The aim is to identify which of 13 crystals that contain gallium has a basal-plane lattice thermal conductivity at 300 K of 72.07 W/(m K), within 4.00 W/(m K). The basal-plane lattice thermal conductivity at 300 K is calculated for one candidate at a time with PET-OMAD-S in UPET.

Values of transverse speed of sound from earlier calculations are given for all candidates in the following table.

| candidate | structure | transverse speed of sound (km/s) |
|---|---|---|
| Sc2GaN3 | P-3m1 | 4.4 |
| GaAlN2 | P-4m2 | 4.7 |
| Ga3In2P5 | R3m | 2.8 |
| AlGa2N3 | I-4m2 | 4.5 |
| Al2GaAs3 | I-4m2 | 2.9 |
| AlGa3InN5 | R3m | 3.9 |
| GaInB2N4 | I-4 | 4.8 |
| AlGa4P5 | I-4m2 | 3.4 |
| Ga3In2Sb5 | R3m | 2.0 |
| AgGaS2 | I-42d | 2.1 |
| Ga3SbP2 | P3m1 | 2.7 |
| AlGaSbAs | P3m1 | 2.5 |
| MgGa2GeN4 | I-4 | 4.2 |

Earlier results for crystals that contain gallium show that those with a higher transverse speed of sound mostly have a higher basal-plane lattice thermal conductivity at 300 K. This is used to guide the choice of candidates. AlGa2N3 was calculated first and yielded 115.05 W/(m K). To bring the value down, the search moved to a lower transverse speed of sound: AlGa4P5, with 3.4 km/s, gave 48.52 W/(m K). A straight line through the last two results put the target at a transverse speed of sound of about 3.8 km/s. Of the remaining candidates, AlGa3InN5 came nearest (3.9 km/s) and gave 76.03 W/(m K). This crystal reproduces 72.07 W/(m K) within the tolerance and is therefore the one that was looked for.